This entry records a search among 11 crystals that contain nitrogen for one with an elastic constant C44 of 95.88 GPa, to within 2.00 GPa. Candidates are calculated one after another using SevenNet-0 in SevenNet 0.13.0. From previous calculations, the following values of the formation energy are known for the candidates.

```json
[
  {"candidate": "Mg2Ni3N", "structure": "R-3m", "formation energy (eV/atom)": 0.0731},
  {"candidate": "NbVCN", "structure": "P3m1", "formation energy (eV/atom)": -0.5505},
  {"candidate": "Zr2TeN", "structure": "P4/mmm", "formation energy (eV/atom)": -0.3347},
  {"candidate": "Ta2VN3", "structure": "P-6", "formation energy (eV/atom)": -0.8958},
  {"candidate": "YScN2", "structure": "P3m1", "formation energy (eV/atom)": -1.6757},
  {"candidate": "AlIn4N5", "structure": "I4/mmm", "formation energy (eV/atom)": 0.0635},
  {"candidate": "Hf2Ti2VN5", "structure": "R3m", "formation energy (eV/atom)": -1.5878},
  {"candidate": "ZrTiCrN3", "structure": "I4mm", "formation energy (eV/atom)": -1.2469},
  {"candidate": "Y4AlN5", "structure": "I4/mmm", "formation energy (eV/atom)": -1.4821},
  {"candidate": "Zr3MoN4", "structure": "P-6m2", "formation energy (eV/atom)": -1.2715},
  {"candidate": "Sc3In2N5", "structure": "R-3m", "formation energy (eV/atom)": -1.0632}
]
```

The choice is guided by a trend seen in earlier results for crystals that contain nitrogen: where the formation energy is higher, the elastic constant C44 is mostly lower. The search began with Mg2Ni3N. Its elastic constant C44 came out as 41.09 GPa. As the value is too low, the search moved to a lower formation energy, choosing Hf2Ti2VN5 (−1.5878 eV/atom). The calculation gave 105.24 GPa. The straight line through the two latest results met the target at a formation energy of about −1.3455 eV/atom, and Zr3MoN4, at −1.2715 eV/atom, was the nearest candidate left. It gave 76.75 GPa. Drawing a straight line through the previous two results pointed to a formation energy of about −1.4839 eV/atom. Among those left, Y4AlN5 (−1.4821 eV/atom) was closest. Its result was 94.83 GPa. The result matches the target of 95.88 GPa, so this is the crystal that was looked for. The search took four runs.